Using GPAW with PBEsol, we calculate the formation energy of 10 crystals of space group Aem2, one at a time, until one reaches −0.341 eV/atom within 0.020 eV/atom. Earlier calculations provide the following volumes per atom for the candidates.

| candidate | volume per atom (Å³) |
|---|---|
| GaAuTeS | 25.3 |
| GaInHgTe4 | 32.5 |
| GaAgTeS | 25.4 |
| ZnIn2S4 | 23.3 |
| GaCuTeS | 22.6 |
| CdAg2GeSe4 | 25.7 |
| ZnGa2Se4 | 23.6 |
| ZnGa2S4 | 20.6 |
| Zn2AlCuTe4 | 27.4 |
| CdGeAs2 | 25.1 |

Earlier results for crystals of space group Aem2 show that those with a larger volume per atom mostly have a higher formation energy, which guides our choice among them. Starting with GaInHgTe4, we obtain a formation energy of −0.259 eV/atom. The value is above the target. The next candidate should have a smaller volume per atom. Zn2AlCuTe4 has 27.4 Å³, and it gives −0.339 eV/atom. This crystal fits the search, and no further candidates need to be checked.